At which pressure does the maximum zone-centre phonon frequency without LO shift of BN (zinc blende) come to 1052 cm⁻¹, within 1 cm⁻¹? The following runs with PBEsol in VASP settle this. The available settings are 0, 1.5, 3 and 4.5 GPa. Calculations at any other setting cannot be requested.

At 0 GPa, the first calculation gives 1047 cm⁻¹. The first run used the setting at one end of the available range, and its result was too low. That leaves only the settings on one side, so the workflow moves on to 3 GPa, which gives 1057 cm⁻¹.

Drawing a straight line through the last two results, we expect the target near 1.5 GPa. We run the closest available setting, 1.5 GPa, and get 1052 cm⁻¹. This meets the target within the tolerance, and the search is complete after three runs.

All runs described so far are summarized below, listed in the order they were performed.

```json
[
  {"pressure (GPa)": 0, "max. phonon at Γ, no LO shift (cm⁻¹)": 1047},
  {"pressure (GPa)": 3, "max. phonon at Γ, no LO shift (cm⁻¹)": 1057},
  {"pressure (GPa)": 1.5, "max. phonon at Γ, no LO shift (cm⁻¹)": 1052}
]
```